Which of 10 crystals of space group P3m1 had a maximum zone-centre phonon frequency without LO shift of 865 cm⁻¹, within 20 cm⁻¹? To find out, we calculated the maximum zone-centre phonon frequency without LO shift of one candidate at a time, using PET-MAD-S 1.6 in UPET 0.3.1.

Earlier calculations had given us the bulk modulus for each candidate. The table below lists them.

```
candidate	bulk modulus (GPa)
YScGaN3	187.2
Cu4BrCl3	57.9
Ga2InSbP2	59.2
HfWSi	155.2
K2Ge2SbP	32.5
LiCuBrCl	37.8
Mg3Hg3Te4Se2	41.1
Ga2InBi2P	44.3
TaAlCN	202.8
TaSi5C6	205.8
```

Among crystals of space group P3m1, a higher bulk modulus had mostly gone together with a higher maximum zone-centre phonon frequency without LO shift in earlier results. This pattern helped us decide which candidate to try.

As the first candidate we took Mg3Hg3Te4Se2. The result was 293 cm⁻¹.

We were below the target. Following the rule of thumb, we tried TaSi5C6, whose bulk modulus of 205.8 GPa is higher. The result was 878 cm⁻¹.

The value lay within the tolerance, so this crystal was the one, and the search was complete after two runs.